### Looking for the right maximum zone-centre phonon frequency without LO shift among crystals that contain germanium

The search here runs through 10 crystals that contain germanium, looking for a maximum zone-centre phonon frequency without LO shift of 862 cm⁻¹ within 30 cm⁻¹. Each candidate is calculated in turn with PET-MAD-S 1.6, using UPET 0.3.1. Earlier calculations already give the bulk modulus of each candidate, as the table shows.

\begin{tabular}{lrr}
\hline
candidate & structure & bulk modulus (GPa) \\
\hline
RuGe & P2\_13 & 151 \\
GeSn4C3 & P-43m & 100 \\
Ge4Sn4Te7Se & Cm & 26 \\
Lu6ZnGeC2 & P4/mmm & 104 \\
Ge7C & Amm2 & 71 \\
GeSnPb2 & R3m & 41 \\
Ga5GePb2 & P3m1 & 49 \\
Si2GeSnO8 & C2/m & 259 \\
Ti4InGeC2 & P-6m2 & 129 \\
ZrSi3Ge2C2 & P3m1 & 126 \\
\hline
\end{tabular}

Guided by earlier results for crystals that contain germanium, the search relies on the finding that those with a higher bulk modulus mostly show a higher maximum zone-centre phonon frequency without LO shift.

The first candidate is Ti4InGeC2, and its maximum zone-centre phonon frequency without LO shift comes out as 607 cm⁻¹.

To bring the value up, a crystal with a higher bulk modulus is chosen: RuGe, at 151 GPa. It gives 289 cm⁻¹.

That result for RuGe does not fit the rule of thumb, showing that more than bulk modulus is at play. More candidates remain to be tried. Since the value is below the target, Si2GeSnO8 follows, its bulk modulus of 259 GPa being higher. It returns 869 cm⁻¹.

That matches the target of 862 cm⁻¹, so this crystal is the one sought.